I wanted to find the pressure at which MgSnO3 (cubic perovskite) has a minimum direct gap of 2.21 eV, give or take 0.02 eV, and used PBEsol in the unnamed code to get there. My runs are limited to -2, -1, 0, 0.3, 0.7, 3, 7.5 and 10 GPa, with nothing in between.

I started at 0 GPa and got 2.09 eV. That is too low, and one run doesn't tell me which way to go, so I made a second run at -2 GPa. It gives 2.00 eV.

Linearly, the last two runs point to about 2.67 GPa. I used 3 GPa, the nearest available setting, which comes out at 2.21 eV. That meets the target within the tolerance, after three runs.

If it helps, all the runs mentioned above are collected below, oldest first.

| pressure (GPa) | minimum direct gap (eV) |
|---|---|
| 0 | 2.09 |
| -2 | 2.00 |
| 3 | 2.21 |